## Adjusting shear strain between [1-100] and [11-20] to reach a chosen mean nearest-neighbour distance in LuAgSi (P-62m)

Goal for LuAgSi (P-62m): find the shear strain between [1-100] and [11-20] that gives a mean nearest-neighbour distance of 2.7383 Å, to within 0.0010 Å. Runs are done in MACE at the MACE-MPA-0 level. Calculations are limited to 0, +1.12, +2.25 and +3.38 %.

Run 1, at 0 %, yields 2.7438 Å. With the first run at the end of the range and the result too high, the search can only go one way. +2.25 % comes next and gives 2.7303 Å. Drawing a straight line through the two latest results points to roughly +0.9 %. At +1.12 %, the nearest setting, the value is 2.7378 Å. Close enough to 2.7383 Å. Stopped after three runs.